Matching a target mean nearest-neighbour distance within a set of crystals that contain nitrogen

Which of 12 crystals that contain nitrogen has a mean nearest-neighbour distance of 2.516 Å, to within 0.020 Å? To answer this, candidates are calculated one after another with PET-MAD-S 1.6 in UPET.

For all candidates, the mean atomic mass is available in advance, as shown below.

| candidate | mean atomic mass (u) |
|---|---|
| Sc2AlBN4 (R3m) | 23.0 |
| Y3Ga2N5 (C2/m) | 47.6 |
| Ti5NbN6 (C2/m) | 34.7 |
| In2SbN (Pmn2_1) | 91.4 |
| Ba3Zr3In2N2 (P-4m2) | 94.3 |
| Al5Ga2InAs6N2 (Pm) | 54.2 |
| VWN2 (Pmm2) | 65.7 |
| InAuIN (I2_12_12_1) | 113.2 |
| Li7AgAuN3 (R3m) | 33.0 |
| In4Sb2PN (R3m) | 93.5 |
| Na2LiSc3N3Cl3 (Cm) | 28.0 |
| MgSiN2 (Pna2_1) | 20.1 |

Among crystals that contain nitrogen, a higher mean atomic mass has in earlier results mostly gone with a larger mean nearest-neighbour distance, and the selection is guided accordingly.

The first calculation, for Ba3Zr3In2N2, gives 2.604 Å. This is too high, so a crystal with a lower mean atomic mass is taken next. The choice is In2SbN, with a mean atomic mass of 91.4 u, and it gives 2.344 Å. As the result falls short of the target, the next candidate should have a higher mean atomic mass. In4Sb2PN, at 93.5 u, is chosen and yields 2.510 Å. In4Sb2PN meets the target with 2.510 Å, after three runs.